**Searching films with (0001) faces for a wanted surface energy**

The question was which of 11 films with (0001) faces had a surface energy of 0.74 J/m², within 0.07 J/m². We calculated the surface energy one candidate at a time, with CHGNet 0.3.0 in the chgnet package.

Each candidate had a mean nearest-neighbour distance from previous calculations. These values are listed below.

| candidate | crystal structure | film | mean nearest-neighbour distance (Å) |
|---|---|---|---|
| WSn2(0001) | P6_222 | 5.0 Å | 2.70 |
| Co3Ir(0001) | P6_3/mmc | 4.1 Å | 2.45 |
| Cs(0001) | hcp | 17.6 Å | 5.51 |
| Sb(0001) | R-3m | 3.7 Å | 2.89 |
| CrSi2(0001) | P6_222 | 4.2 Å | 2.40 |
| Mg2Au3(0001) | P-3m1 | 5.6 Å | 2.74 |
| Mn3Ir(0001) | P6_3/mmc | 6.0 Å | 2.51 |
| SiO2(0001) | P3_221 | 5.5 Å | 1.58 |
| TaGe2(0001) | P6_222 | 13.6 Å | 2.67 |
| Cu(0001) | P6_3/mmc | 4.1 Å | 2.52 |
| Ni(0001) | hcp | 12.1 Å | 2.47 |

Among films with (0001) faces, a larger mean nearest-neighbour distance had mostly gone with a lower surface energy in earlier results. We used this to choose.

1. First came Mn3Ir(0001). Its surface energy was 1.35 J/m².
2. That was too high. So a crystal with a larger mean nearest-neighbour distance came next: Sb(0001), with 2.89 Å. It gave 0.17 J/m².
3. Fitting a straight line to the last two results gave a mean nearest-neighbour distance of about 2.71 Å. The next run was on WSn2(0001), with 2.70 Å. The value was -0.13 J/m².
4. The value for WSn2(0001) went the wrong way. Mean nearest-neighbour distance did not explain everything. We kept searching. Since the target is undershot, the next candidate is Cu(0001), whose mean nearest-neighbour distance is smaller at 2.52 Å, and it returns 0.90 J/m².
5. Above the target. A crystal with a larger mean nearest-neighbour distance was needed. We took TaGe2(0001) (2.67 Å), which gave 0.75 J/m².

That was within the tolerance, so this crystal was the one sought. No more crystals were tried.